For Zr3TiO8 (Amm2), the lattice parameter a depends on pressure. The aim is a value of 3.5591 Å, within 0.0030 Å. The calculations are done with SevenNet-0 in SevenNet. The settings at which a calculation may be performed are restricted to 0, 4, 8 and 12 GPa.

The first run is at 0 GPa. It gives 3.5971 Å.

So far the result was too high. It is known that pressure usually shortens the lattice parameters. That pointed to 8 GPa as the next setting. The run gave 3.5571 Å.

The target is met within the tolerance. That ends the search after two runs.